# The pressure at which Sr2NbBiO6 (P4/mmm) reaches a given density

At what pressure does the density of Sr2NbBiO6 (P4/mmm) come to 6.30 g/cm³, within 0.04 g/cm³? This is answered by calculations with PBE, carried out in SIESTA 5.4.2. The data set contains runs for 0, 5, 10 and 20 GPa, and for no other settings.

The search starts at 10 GPa, where the result is 6.51 g/cm³. We know that pressure raises the density. With the value so far too high, the next run is placed at 0 GPa. It gives 6.06 g/cm³. Drawing a straight line through the last two results puts the target near 5.3 GPa. The closest setting that can be used is 5 GPa, and it gives 6.30 g/cm³. Since this falls within the tolerance, the search is complete.